Searching films that contain silicon for a given ionisation energy

Problem: which of the 15 films that contain silicon has an ionisation energy of 9.266 eV, to within 0.200 eV? The ionisation energy is calculated with LDA in CP2K 2026.2, one candidate at a time.

The candidates and their band gaps, as found in earlier calculations, are given in the table.

```json
[
  {"candidate": "Si15P2N18(0001)", "crystal structure": "–", "film": "7 Å, P at the surface", "band gap (eV)": 1.41},
  {"candidate": "SiC(10-10)", "crystal structure": "wurtzite", "film": "13.4 Å, H-capped", "band gap (eV)": 2.54},
  {"candidate": "Si15Sb2N18(0001)", "crystal structure": "–", "film": "7 Å, Sb at the surface", "band gap (eV)": 1.40},
  {"candidate": "Si3N4(0001)", "crystal structure": "–", "film": "7 Å, N at the surface", "band gap (eV)": 1.87},
  {"candidate": "Si2Ge2SnC(100)", "crystal structure": "Imm2", "film": "3.8 Å", "band gap (eV)": 0.88},
  {"candidate": "SnSiO4(100)", "crystal structure": "Pmn2_1", "film": "5.9 Å", "band gap (eV)": 1.58},
  {"candidate": "SiGe2Sn(110)", "crystal structure": "I-42d", "film": "4.2 Å, H-capped", "band gap (eV)": 2.06},
  {"candidate": "Zr3Si3S4O8(001)", "crystal structure": "–", "film": "8 Å, S at the surface", "band gap (eV)": 1.25},
  {"candidate": "SiO2(100)", "crystal structure": "rutile", "film": "8.5 Å", "band gap (eV)": 4.91},
  {"candidate": "ZrSiO4(001)", "crystal structure": "–", "film": "8 Å, O at the surface", "band gap (eV)": 4.01},
  {"candidate": "Si2Ge(11-20)", "crystal structure": "P3m1", "film": "5.9 Å, H-capped", "band gap (eV)": 1.50},
  {"candidate": "SiGe4(100)", "crystal structure": "C2/m", "film": "11.4 Å, H-capped", "band gap (eV)": 1.05},
  {"candidate": "SiGe5(100)", "crystal structure": "I-4m2", "film": "8.0 Å, H-capped", "band gap (eV)": 1.18},
  {"candidate": "Si2Ge3Sn(010)", "crystal structure": "Imm2", "film": "12.0 Å, H-capped", "band gap (eV)": 0.63},
  {"candidate": "Zr3Si3Se4O8(001)", "crystal structure": "–", "film": "8 Å, Se at the surface", "band gap (eV)": 0.33}
]
```

Earlier results for films that contain silicon show that those with a larger band gap mostly have a higher ionisation energy. This guides the choice.

1. Starting with Si15P2N18(0001), the calculated ionisation energy is 6.108 eV.
2. Below target, so the next candidate has a larger band gap. This is ZrSiO4(001), at 4.01 eV, giving 7.721 eV.
3. The result is too low, so a crystal with a larger band gap comes next: SiO2(100), with a band gap of 4.91 eV. It gives 9.127 eV.

That is close enough to the target, so this crystal is the answer.